# Finding the biaxial strain in the (10-10) plane that gives Si (P6_3/mmc) a chosen mean nearest-neighbour distance

Which biaxial strain in the (10-10) plane gives Si (P6_3/mmc) a mean nearest-neighbour distance of 2.361 Å, within 0.002 Å? We find out by calculation with r2SCAN in VASP 6.6.1. Runs are available only at -3, -1.5, 0, +1.5 and +3 %.

The starting point is 0 %. There the value is 2.351 Å.

At this point the value is too low. A known fact helps here: stretching a crystal usually moves its atoms apart. It points the search toward +3 %. The value for +3 % is 2.361 Å. That result is close enough to the target of 2.361 Å. The search stops here.